Calculations with PBE in Quantum ESPRESSO 7.5 are run on 10 crystals that contain phosphorus in turn. The aim is a minimum direct gap of 4.395 eV. The tolerance is 0.060 eV. The crystal structures were relaxed beforehand with PBEsol. The mean atomic mass of every candidate is already known and is listed below.

```
candidate        mean atomic mass (u)
NaLiAsPN4 (I-4)                  24.0
AlGa3AsP3 (R3m)                  50.5
AlGa2P3 (P3m1)                   43.2
Al2InP3 (Imm2)                   43.6
AuAsP2O7 (C2)                    40.5
K4CdP2 (R-3m)                    47.2
GaBP2 (P3m1)                     35.6
Ge2PNO (Cc)                      41.2
NaSnP (P6_3mc)                   57.6
BaLiP (P-62m)                    58.4
```

Among crystals that contain phosphorus, a higher mean atomic mass mostly goes with a smaller minimum direct gap. The search uses this to choose the next candidate. The search begins with K4CdP2, which gives a minimum direct gap of 1.025 eV. The result lies below the target. The search moves to a lower mean atomic mass. The next candidate is NaLiAsPN4, with 24.0 u. It yields 4.412 eV. This crystal is the one that was looked for. The search ends here.